This section asks which biaxial strain in the (0001) plane gives ZnSiN2 (R3m) a minimum direct gap of 0.65 eV, within 0.01 eV. Each run is a PBE+D3(BJ) calculation in Quantum ESPRESSO 7.5. Runs can be carried out at -1.5, -0.75, 0, +0.75 and +1.5 % but not in between or beyond these settings.

We start at 0 %, which gives 0.72 eV. The result lies above the target. To learn which way to go, we add a run at +0.75 %, which gives 0.65 eV. With the result inside the tolerance around the target of 0.65 eV, the search is complete.